To find a crystal among 13 crystals that contain zirconium with an effective electron mass of 0.93 mₑ (within 0.02 mₑ), candidates were calculated one after another at the r2SCAN level using VASP 6.6.1. Prior to these calculations, all structures were relaxed with PBE.

For each candidate, the table below gives the minimum direct gap obtained in earlier calculations.

```
candidate   structure  minimum direct gap (eV)
ZrHfGe2O8        C2/m                     1.93
KZr2AlO6         Amm2                     3.91
Zr2TiSiO8       I-4m2                     3.96
SrCaZr2O6      P4/mmm                     4.19
ZrHfO4         P2_1/m                     4.89
Mg2ZrGeO6          R3                     4.74
ZrHfPb2O6        P4mm                     2.86
ZrAlIn2BO6        R3m                     2.75
ZrSi2GeO8        P2/m                     1.97
ZrSi5N8          R-3m                     2.11
ZrHfGe2O8        Pmmm                     1.46
ZrO2         P4_2/nmc                     4.66
Zr3PtS8          R-3m                     0.95
```

The choice among the candidates is guided by earlier results for crystals that contain zirconium, in which a larger minimum direct gap mostly came with a larger effective electron mass.

The first candidate is ZrO2, with a calculated effective electron mass of 0.85 mₑ. The value lies below the target, and the next candidate, ZrHfO4, has a larger minimum direct gap of 4.89 eV. It yields 0.92 mₑ. This crystal is therefore the one that was looked for, and the search ends after two runs.